The search concerned 10 films with (11-20) faces. An electron affinity of 4.06 eV, with a tolerance of 0.08 eV, was to be found, and the candidates were calculated one at a time at the r2SCAN level with GPAW. All structures had been relaxed previously, using LDA.

Values of band gap from earlier calculations are collected below for all candidates.

| candidate | crystal structure | film | band gap (eV) |
|---|---|---|---|
| GaInAsP(11-20) | R3m | 8.1 Å | 1.5 |
| GaP(11-20) | wurtzite | 7.6 Å | 2.1 |
| BeGeAs2(11-20) | R3m | 7.6 Å | 0.4 |
| GaInBiAs(11-20) | P3m1 | 4.3 Å | 1.6 |
| Al2BiAs(11-20) | R3m | 8.4 Å | 0.9 |
| Ga3SbAsP(11-20) | P3m1 | 8.0 Å | 1.1 |
| NaAlSeS(11-20) | R3m | 16.2 Å | 2.4 |
| NaYF4(11-20) | R-3m | 7.7 Å | 7.0 |
| GaBP2(11-20) | R3m | 7.0 Å | 1.0 |
| CdHgTeSe(11-20) | P3m1 | 8.8 Å | 1.4 |

The selection is guided by earlier results for films with (11-20) faces, in which a larger band gap mostly went with a smaller electron affinity.

1. A first calculation for GaP(11-20) gave 3.76 eV.
2. Since the last result was too low, a candidate with a smaller band gap was taken. For GaInBiAs(11-20) (1.6 eV), 3.49 eV was obtained.
3. Against expectation, the value for GaInBiAs(11-20) lies further from the target. Evidently the band gap does not determine the outcome alone. The search was continued. A result below the target was obtained, so Al2BiAs(11-20) was selected, having a smaller band gap of 0.9 eV. The calculation gave 3.99 eV.

The target of 4.06 eV is thus met within the tolerance, and the search is concluded after three runs.